Using PBEsol in Quantum ESPRESSO 7.5, I calculate the band gap of 14 crystals of space group P-42m that contain nitrogen one at a time until one gives 2.01 eV within 0.09 eV. Earlier calculations provide the volume per atom for each candidate, as follows.

```
candidate  volume per atom (Å³)
Al2InBN4                  10.21
ScAlGa2N4                 11.84
Ga4As2PN                  18.74
AlGa2AsN4                 12.11
ScGa2InN4                 13.00
In4As2PN                  23.77
B4As2PN                   10.94
ScGaB2N4                   8.90
ScAl2InN4                 12.47
ScAl2BN4                  10.04
ScGaIn2N4                 14.00
Y2ScAlN4                  14.86
Al4As2PN                  18.38
YAl2GaN4                  12.39
```

For crystals of space group P-42m that contain nitrogen, a larger volume per atom has mostly gone with a smaller band gap in earlier results, and this guided my choice. For AlGa2AsN4, the first candidate, I get 0.00 eV. To bring the value up, I pick ScGaB2N4, with a smaller volume per atom (8.90 Å³), and get 2.24 eV. A linear estimate from the last two results points to a volume per atom near 9.23 Å³. The closest remaining candidate is ScAl2BN4, at 10.04 Å³, which gives 2.23 eV. To bring the value down, I pick Al2InBN4, with a larger volume per atom (10.21 Å³), and get 2.00 eV. The target is met by Al2InBN4, at 2.00 eV, after four runs.